Using the unnamed code with r2SCAN, 15 crystals of four elements are screened one at a time for a minimum direct gap of 2.66 eV, within 0.10 eV. Known values of the mean nearest-neighbour distance, from earlier calculations, are as follows.

\begin{tabular}{lrr}
\hline
candidate & structure & mean nearest-neighbour distance (Å) \\
\hline
BaCaSn2O6 & I-42m & 2.1704 \\
Ba2ScNbO6 & P4/mmm & 2.1718 \\
BaZr2SnO6 & I-42m & 2.2204 \\
NbGaPb2O6 & Amm2 & 2.0300 \\
Al2In2As3P & Pm & 2.4732 \\
ZnSiAsP & I2\_12\_12\_1 & 2.3178 \\
La2MgHfO6 & R-3 & 2.1308 \\
AlGa2In3As6 & P3m1 & 2.5235 \\
Ti2Pt2SiGe & P-4m2 & 2.5499 \\
Cd3Br2Cl2F2 & Fmmm & 2.3781 \\
NaMg2Ta3O10 & P4/mmm & 2.0349 \\
Ga4SbAs2P & Pmm2 & 2.4346 \\
YGaBN3 & P3m1 & 1.8136 \\
AlGaCu2S4 & I-42m & 2.2816 \\
AlGa2In2Sb5 & I-4m2 & 2.7074 \\
\hline
\end{tabular}

For crystals of four elements, earlier results link a larger mean nearest-neighbour distance to a smaller minimum direct gap in most cases. The choice of candidates follows that trend. First up is Ti2Pt2SiGe, at 1.09 eV. Since the result falls short, AlGaCu2S4 is chosen for its smaller mean nearest-neighbour distance of 2.2816 Å. Result: 1.31 eV. The value is below target. A smaller mean nearest-neighbour distance should help, so NaMg2Ta3O10 (mean nearest-neighbour distance 2.0349 Å) was run next and gives 2.69 eV. The crystal meets the requirement, so no further candidates are checked. Total: three runs.